Among 12 crystals that contain oxygen, one with a volume per atom of 11.9 Å³, within 0.1 Å³, is wanted. The calculations are done with PBEsol in SIESTA 5.4.2, candidate by candidate.

For every candidate, the mean atomic mass is already known. It is given in the following table.

<table>
<tr><th>candidate</th><th>structure</th><th>mean atomic mass (u)</th></tr>
<tr><td>TaRhO4</td><td>I4_1md</td><td>58</td></tr>
<tr><td>AlGaAu2O4</td><td>R-3m</td><td>69</td></tr>
<tr><td>LiAgO</td><td>P4/mmm</td><td>44</td></tr>
<tr><td>Cu2PbO2</td><td>I4_1/amd</td><td>73</td></tr>
<tr><td>BaTi2PbO6</td><td>Pmm2</td><td>54</td></tr>
<tr><td>CaPt6PbO8</td><td>Pm-3</td><td>97</td></tr>
<tr><td>BaTaO3</td><td>cubic perovskite</td><td>73</td></tr>
<tr><td>YTaNbAlO8</td><td>P2</td><td>43</td></tr>
<tr><td>WMoO6</td><td>P2_1</td><td>47</td></tr>
<tr><td>TiVO4</td><td>I-4m2</td><td>27</td></tr>
<tr><td>LuScSi2O7</td><td>C2</td><td>35</td></tr>
<tr><td>HfTi3O8</td><td>P-42m</td><td>38</td></tr>
</table>

We can narrow the search with a trend seen in earlier results for crystals that contain oxygen: those with a higher mean atomic mass mostly also have a larger volume per atom.

1. The first candidate is YTaNbAlO8, with a volume per atom of 11.4 Å³.
2. Since the result is below the target, we look for a higher mean atomic mass. BaTi2PbO6, at 54 u, gives 12.5 Å³.
3. From a linear estimate, a mean atomic mass of about 48 u should hit the target. Of the remaining crystals, WMoO6 is closest at 47 u, and its result is 13.6 Å³.
4. The result for WMoO6 went the wrong way, despite the rule of thumb. The mean atomic mass alone does not settle the question, so we keep searching. Since the result is above the target, we look for a lower mean atomic mass. LiAgO, at 44 u, gives 11.9 Å³.

Since this is close enough to 11.9 Å³, we have found the crystal and stop here after four runs.